## Na3ClO (Pm-3m): finding the biaxial strain in the (001) plane that gives the wanted volume per atom

At what biaxial strain in the (001) plane does the volume per atom of Na3ClO (Pm-3m) come to 18.016 Å³ within 0.020 Å³? I determined this with r2SCAN calculations in VASP. The available runs cover 0, +0.5, +1 and +1.5 % and nothing in between.

At 0 % the result is 17.714 Å³.
With the value too low, I used what is known from physics: stretching a crystal usually gives it more volume. That pointed me to +0.5 %, and the run gave 17.862 Å³.
A straight line through the last two runs reaches the target at about +1.02 %. The nearest setting available is +1 %, which gives 18.012 Å³.
This result meets the target within the tolerance, and three runs were enough.